Question: what thickness of a film with (10-10) faces gives CdTe (wurtzite) an electron affinity of 4.222 eV, within 0.030 eV? The runs below use PBE as implemented in the unnamed plane-wave code. The settings I can compute are limited to 4, 8.1, 12.1 and 16.2 Å.

I start at 4 Å and obtain 3.662 eV. My first run used the setting at one end of the range, and its result came out too low. That leaves only settings on one side, so I ran 8.1 Å next, which gives 3.952 eV.

The last step went the right way but not far enough, so I go on to 16.2 Å. It gives 4.220 eV. This result lies within the tolerance of the target, and I stop after three runs.